The question is at which pressure the shortest interatomic distance of BaTe (rock salt) reaches 3.532 Å, within 0.004 Å. Calculations with PBE in the unnamed plane-wave code answer it. Runs are possible only at the following settings: -1, 0, 0.3, 5 and 10 GPa.

The search starts at 5 GPa. The result is 3.381 Å.

The last result was too low. It follows from physics that pressure usually brings the atoms closer together. The search accordingly proceeds to 0.3 GPa. The run gives 3.521 Å.

By a straight line through the last two points, the target lies near -0.07 GPa. 0 GPa is the nearest setting available. It yields 3.532 Å.

The condition is fulfilled. No further runs are needed.